My question here is simple: what thickness of a film with (110) faces brings the band gap of SnSeS (Imma) to 0.76 eV, give or take 0.03 eV? To find out, I ran r2SCAN calculations in the unnamed plane-wave code. The settings available to me were limited to 5.4, 8.1, 10.8 and 13.5 Å.

I began with 8.1 Å, which gives 1.00 eV. The value is above the target. With only one point I cannot yet tell the direction, so my second run is at 5.4 Å, giving 1.27 eV. That made things worse, so the next run is at 10.8 Å, on the opposite side. It gives 0.85 eV. I moved the right way but fell short, so next came 13.5 Å, which gives 0.77 eV. That is close enough to the target of 0.76 eV, so the search ends after four runs.

The following table collects each of the runs mentioned so far, from first to last.

| thickness (Å) | band gap (eV) |
|---|---|
| 8.1 | 1.00 |
| 5.4 | 1.27 |
| 10.8 | 0.85 |
| 13.5 | 0.77 |